To find the biaxial strain in the (001) plane at which TiMoN (I-4m2) has an in-plane stress of -4.1 GPa (within 0.7 GPa), I ran r2SCAN calculations in VASP 6.6.1. Calculations can only be done at -1.6, -0.8, +0.8 and +1.6 %.

A first calculation at +1.6 % returns 6.5 GPa. So far the value is too high. The next setting follows from the fact that more stretching needs more tensile stress, which points to +0.8 %. Its result is 3.3 GPa. The straight line through the two most recent points crosses the target at about -1.05 %. Running at -0.8 %, the nearest option, gives -3.8 GPa. That meets the target within the tolerance, and the search ends there.